I search 12 crystals that contain lanthanum for a formation energy of −0.477 eV/atom, within 0.080 eV/atom. Each candidate gets its own PBE calculation in CP2K 2026.2. The mean nearest-neighbour distance of each candidate is known from earlier calculations and appears in the table below.

| candidate | mean nearest-neighbour distance (Å) |
|---|---|
| LaIr3Si2 (P6/mmm) | 2.60 |
| LaRu2 (P6/mmm) | 2.72 |
| RbKLa2S4 (C2/m) | 3.02 |
| LaPdBiSb (P4/nmm) | 3.04 |
| LaVGe3 (P6_3/mmc) | 2.68 |
| LaNiSi (I4_1md) | 2.61 |
| LaScSn (I4/mmm) | 3.19 |
| LaLuO3 (cubic perovskite) | 2.30 |
| La3Ti2N3O4 (Immm) | 2.16 |
| NaLaSn2O6 (Fm-3m) | 2.21 |
| Cs2RbLaCl6 (Fm-3m) | 3.10 |
| LaGaO3 (R-3c) | 2.09 |

Earlier results for crystals that contain lanthanum show that those with a larger mean nearest-neighbour distance mostly have a higher formation energy, and I use that to guide the choice. First comes LaRu2. Its formation energy is 0.042 eV/atom. The value is too high. Next is LaNiSi, with a smaller mean nearest-neighbour distance of 2.61 Å, and it gives −0.693 eV/atom. That is too low, so I take a crystal with a larger mean nearest-neighbour distance next: LaVGe3, whose mean nearest-neighbour distance is 2.68 Å. It gives −0.525 eV/atom. This lies within the tolerance, so the search ends with this crystal after three runs.